# Search among crystals of space group R3m that contain selenium for a given formation energy

Sought: which of 9 crystals of space group R3m that contain selenium has a formation energy of −0.47 eV/atom, within 0.02 eV/atom. The formation energy is calculated with LDA in SIESTA 5.4.2, one candidate at a time.

For guidance, the already known mean atomic mass of every candidate is tabulated below.

| candidate | mean atomic mass (u) |
|---|---|
| GeSb2Te3Se | 111.1 |
| WSeS | 98.3 |
| NaAlSeS | 40.3 |
| Zn5TeSe2S2 | 67.7 |
| InBiSe3 | 112.1 |
| ZnPbSeS | 95.9 |
| Cd5TeSe2S2 | 91.2 |
| Cd2SeS | 84.0 |
| Hg5TeSe2S2 | 135.3 |

The choice was guided by earlier results for crystals of space group R3m that contain selenium: where the mean atomic mass is higher, the formation energy is mostly higher as well. For WSeS, taken first, the formation energy is −0.80 eV/atom. To bring the result up, Hg5TeSe2S2 is calculated next, with a higher mean atomic mass of 135.3 u. It gives −0.23 eV/atom. A linear estimate from the last two results places the target near a mean atomic mass of 119.7 u. The closest remaining candidate, InBiSe3 at 112.1 u, gives −0.48 eV/atom. The search is complete after three runs: InBiSe3 gives −0.48 eV/atom.